**A wanted elastic constant C33 among crystals of space group P-3m1 that contain silicon**

Target: an elastic constant C33 of 216 GPa, within 8 GPa. Candidates: 8 crystals of space group P-3m1 that contain silicon. I calculate them one by one with PBEsol, in VASP.

Each candidate's formation energy, taken from earlier calculations, is shown below.

```
candidate,formation energy (eV/atom)
Zr2SiN3,-1.258
Mg3ZnSi2O8,-2.638
Ir3Si2,-0.652
Rb2PtSi2,0.034
Pd3Si2,-0.541
Si2Sn,0.179
Ni2RuSi6,-0.435
Y3Si2I,-0.899
```

Earlier results for crystals of space group P-3m1 that contain silicon show that those with a higher formation energy mostly have a lower elastic constant C33. I use this to choose candidates.

Starting with Mg3ZnSi2O8: 348 GPa.

The result is above the target, so the next pick has a higher formation energy. That is Zr2SiN3, with -1.258 eV/atom, and it gives 436 GPa.

Zr2SiN3 went the wrong way, contrary to the rule of thumb. The formation energy does not decide everything. The search goes on. To bring the value down, Si2Sn is chosen for its higher formation energy (0.179 eV/atom). Result: 145 GPa.

A linear estimate gives a formation energy of about -0.172 eV/atom. Among the remaining candidates, Rb2PtSi2 is closest with 0.034 eV/atom. It gives 213 GPa.

This crystal meets the target. Done after four runs.